This search looks for the strain along [1-100] under uniaxial stress at which the transverse strain of TiNiO3 (R-3) comes to 0.73 %, within 0.07 %, using rigid-ion Morse in LAMMPS 22 Jul 2025. We can run calculations only at -2.4, -1.2, +1.2 and +2.4 %.

The first run, at +2.4 %, gives −0.65 %. The current result is too low, and a crystal that is stretched in one direction usually shrinks across it. The next run therefore uses +1.2 % and yields −0.32 %. The last two runs, joined by a straight line, point to roughly −2.6 %. At −2.4 %, the nearest available setting, the result is 0.69 %. That is within the tolerance, which ends the search after three runs.